**Tuning the basal-plane Drude plasma energy of Be (hcp) by strain along [0001] under uniaxial stress**

For Be (hcp), which strain along [0001] under uniaxial stress gives a basal-plane Drude plasma energy of 5.878 eV within 0.040 eV? Calculations with r2SCAN in the unnamed code decide. Runs can be made only at -2.4, -1.2, 0, +1.2 and +2.4 %.

At 0 %, the first run gives 6.315 eV. Above the target, with no direction known from a single run. Run 2, at -2.4 %: 6.728 eV. The linear estimate is about +2.5 %, and the nearest setting available is +2.4 %. It gives 5.892 eV. The target is 5.878 eV, and this result is within the tolerance. Total: three runs.